At what share of Sb replaced by Bi does the mean nearest-neighbour distance of Ca4Sb2O (I4/mmm) come to 2.707 Å, give or take 0.002 Å? This search answers the question with r2SCAN calculations run in VASP 6.6.1. Runs are available at 0, 25, 50, 75 and 100 % and at no other settings.

Starting at 0 %, we get a result of 2.688 Å.

With the starting setting at the edge of what is available and its result below the target, the search can only proceed in one direction. It moves to 50 %, where the calculation returns 2.703 Å.

At 75 %, the available setting closest to the linear estimate of 63 % from the last two runs, the result is 2.712 Å.

The target of 2.707 Å is bracketed by the results of the adjacent settings 50 % and 75 %, and neither result lies within the tolerance. This ends the search without a match. The best available is 50 %, with 2.703 Å, while a straight line between the two results gives about 61 % as the setting that would reach the target.